## Determination of the strain along [110] under uniaxial stress at which BeSe (zinc blende) reaches a target density

Objective: find the strain along [110] under uniaxial stress at which the density of BeSe (zinc blende) reaches 4.153 g/cm³ within 0.006 g/cm³. Each run is a PBE calculation in ABINIT. Runs are available only at the following settings: -2.4, -1.2, 0, +1.2 and +2.4 %.

Starting at +1.2 %, the result is 4.179 g/cm³. As stretching a crystal usually lowers its density, a value that is too high indicates on which side to continue. The next run uses +2.4 % and yields 4.150 g/cm³. The tolerance is met. No further runs are made. Interpolating between the calculated points, 4.153 g/cm³ corresponds to a setting of about +2.28 %.